We run VASP 6.6.1 with PBE at several values of the biaxial strain in the (0001) plane until the maximum zone-centre phonon frequency without LO shift of Al4SbAs3 (R3m) lies within 0.90 cm⁻¹ of 357.96 cm⁻¹. The setup permits runs at -2, -1, 0, +1 and +2 %. No intermediate or further settings enter the calculation.

Starting at 0 %, we find 365.80 cm⁻¹.

This is too high, and one run does not show which way to go, so we make a second run at +2 %. It gives 357.98 cm⁻¹.

This lies within the tolerance, and the search ends after two runs.